Among 9 crystals of three elements, the workflow seeks one with a minimum direct gap within 0.10 eV of 3.50 eV, calculating the minimum direct gap with GLLB-SC in GPAW 26.7.0 for one candidate at a time. Before these calculations, each structure was relaxed with PBE.

Known mean atomic mass for all candidates:

<table>
<tr><th>candidate</th><th>mean atomic mass (u)</th></tr>
<tr><td>Pb6SeS5 (C2/m)</td><td>124</td></tr>
<tr><td>SiPbO3 (cubic perovskite)</td><td>57</td></tr>
<tr><td>SiGe3O8 (C2)</td><td>31</td></tr>
<tr><td>Hf2N2O (Cc)</td><td>80</td></tr>
<tr><td>Al3InAs4 (P-43m)</td><td>62</td></tr>
<tr><td>PtPb3S8 (R-3m)</td><td>89</td></tr>
<tr><td>GeSnO4 (P-42_1m)</td><td>43</td></tr>
<tr><td>ScBN2 (P3m1)</td><td>21</td></tr>
<tr><td>Sc2GaN3 (P-3m1)</td><td>34</td></tr>
</table>

For crystals of three elements, the minimum direct gap is mostly smaller where the mean atomic mass is higher, according to earlier results. The next candidate is chosen on this basis. The first candidate is SiGe3O8, with a minimum direct gap of 6.57 eV. Next, with a higher mean atomic mass: PtPb3S8 (89 u), giving 0.76 eV. From a straight line through the last two runs, the target lies near a mean atomic mass of 62 u. Al3InAs4 (62 u) is nearest among the rest and gives 2.14 eV. The last two results give a linear estimate of about 35 u for the mean atomic mass, so Sc2GaN3, at 34 u, is next. It gives 3.45 eV. This is the crystal being looked for. The search ends after four runs.